Runs with PBEsol in VASP 6.6.1 determine at which biaxial strain in the (001) plane the density of NiGe (Pnma) comes to 8.19 g/cm³, within 0.01 g/cm³. Only the settings -2, -1, 0, +1 and +2 % are accessible to the calculations.

A first run at 0 % gives 8.31 g/cm³. The result so far is too high. The search continues on the side indicated by the fact that stretching a crystal usually lowers its density, with +2 % giving 8.19 g/cm³. This lies within the tolerance, and the search is complete.